Question: which of 9 crystals of two elements has a band gap of 2.4 eV, within 0.1 eV? The band gap is calculated for one candidate at a time, with r2SCAN+rVV10 in the unnamed code. Listed below is the mean atomic mass of every candidate, known in advance.

| candidate | mean atomic mass (u) |
|---|---|
| BN (Fmm2) | 12.4 |
| Ga2O3 (C2/m) | 37.5 |
| YCl (R-3m) | 62.2 |
| Cs2O (R-3m) | 93.9 |
| SnO2 (I4_1/amd) | 50.2 |
| SnO (Cmce) | 67.4 |
| AgO (I4_1/a) | 61.9 |
| Li2Se (antifluorite) | 31.0 |
| AlN (zinc blende) | 20.5 |

Earlier results for crystals of two elements show that those with a higher mean atomic mass mostly have a smaller band gap. This guides the choice.

Run 1 is Ga2O3. Result: 3.1 eV. The result is above target. Next comes AgO, whose mean atomic mass is higher at 61.9 u, and it gives 0.2 eV. A straight line through the last two results puts the target at a mean atomic mass of about 43.4 u. Nearest among those left is SnO2 (50.2 u), which gives 2.4 eV. Match found. The search ends with this crystal.